The search concerns Ga7InSe4S4 (Cm): which strain along [010] under uniaxial stress gives a transverse strain of 0.412 %, within 0.040 %? It is carried out with PBE+D3(BJ) in VASP 6.6.1. No settings other than -2, -1, +1 and +2 % are available for runs.

The first run is made at −1 %. Result: 0.197 %.

The value so far is too low. Since a crystal that is stretched in one direction usually shrinks across it, −2 % was run next. It gave 0.410 %. The target is reached within the tolerance, and the search is stopped.